Problem: find the shear strain between [0001] and [11-20] for which the band gap of Li2TaSbO6 (R3) equals 2.89 eV within a tolerance of 0.01 eV. Calculations use LDA in GPAW 26.7.0 with local orbitals. Before the calculations, each structure was relaxed using PBEsol. Consider only 0, +1.5, +3 and +4.5 %, since runs at any other setting are not possible here.

Start with +4.5 %. The result is 2.73 eV. At the outermost setting the value is too low. The remaining candidates all lie on one side, and the next is +3 %. This run gives 2.79 eV. A straight line through the last two runs reaches the target at about +0.5 %. The nearest available setting is 0 %, which gives 2.89 eV. With 2.89 eV at 0 %, the search is complete after three runs.

The runs described above are listed below in the order in which they were made.

```
strain (%)	band gap (eV)
4.5	2.73
3	2.79
0	2.89
```